# Minimum direct gap among crystals that contain platinum

Exercise: which of 13 crystals that contain platinum has a minimum direct gap of 0.685 eV, within 0.060 eV? The minimum direct gap is calculated one candidate at a time with HSE06 in VASP. All structures had been relaxed with r2SCAN+D3(BJ) before these calculations were made. The mean atomic mass is already known for each candidate:

```json
[
  {"candidate": "Tl2Pt4Bi3I3", "structure": "Cm", "mean atomic mass (u)": 183.1},
  {"candidate": "PtSn2Se5S", "structure": "Cm", "mean atomic mass (u)": 95.5},
  {"candidate": "Pt3SnS8", "structure": "C2/m", "mean atomic mass (u)": 80.0},
  {"candidate": "HfPt3Te4Se4", "structure": "P3m1", "mean atomic mass (u)": 132.5},
  {"candidate": "HfPt3Se5S3", "structure": "Pm", "mean atomic mass (u)": 104.6},
  {"candidate": "PtSnS4", "structure": "P3m1", "mean atomic mass (u)": 73.7},
  {"candidate": "ZrPtSe2S2", "structure": "P3m1", "mean atomic mass (u)": 84.7},
  {"candidate": "Pt4SeS7", "structure": "P3m1", "mean atomic mass (u)": 90.3},
  {"candidate": "ZrPtSe4", "structure": "P2/m", "mean atomic mass (u)": 100.4},
  {"candidate": "HfPtS4", "structure": "P3m1", "mean atomic mass (u)": 83.6},
  {"candidate": "PtS2", "structure": "CdI2 type", "mean atomic mass (u)": 86.4},
  {"candidate": "TiPtS4", "structure": "P2/m", "mean atomic mass (u)": 61.9},
  {"candidate": "PtSnS4", "structure": "P2/m", "mean atomic mass (u)": 73.7}
]
```

Among crystals that contain platinum, a higher mean atomic mass mostly goes with a smaller minimum direct gap, according to earlier results. The search uses this rule.

1. A first calculation, for PtS2, yields a minimum direct gap of 1.600 eV.
2. The result exceeds the target. We therefore choose HfPt3Te4Se4, whose mean atomic mass is higher (132.5 u), and obtain 0.671 eV.

This crystal is the one sought, and the search ends.